### Which of the crystals that contain thallium has the formation energy we want

Goal: find, among 8 crystals that contain thallium, a crystal with a formation energy of −1.4189 eV/atom, within 0.0700 eV/atom. We run PBE in GPAW on one candidate at a time. Here's the mean atomic mass of each candidate, which we already know:

| candidate | mean atomic mass (u) |
|---|---|
| NaTl (Fd-3m) | 113.69 |
| Na3Tl2Ag3Se4 (Cm) | 93.10 |
| GaTlBi2 (P3m1) | 173.02 |
| Sr2TlCuO5 (P4/mmm) | 58.13 |
| AlTl3 (P-6m2) | 160.03 |
| InTlPt (half-Heusler) | 171.43 |
| InTl (Fd-3m) | 159.60 |
| TlBiF4 (P-42_1m) | 81.56 |

So to pick the next candidate, we lean on what earlier results show for crystals that contain thallium: those with a higher mean atomic mass mostly have a higher formation energy. The first candidate is TlBiF4, which gives −2.1934 eV/atom. Too low. Next is NaTl, whose mean atomic mass is higher at 113.69 u, and it gives −0.1249 eV/atom. A linear estimate from the last two runs points to a mean atomic mass of around 93.59 u. So next is Na3Tl2Ag3Se4, at 93.10 u, and the result is −0.5086 eV/atom. Think of it as a window on mean atomic mass, from 81.56 u up to 93.10 u. The results so far, together with the rule behind the search, say the crystal for −1.4189 eV/atom belongs in there. No candidate we still have untried is inside the window. TlBiF4 is the closest, with −2.1934 eV/atom.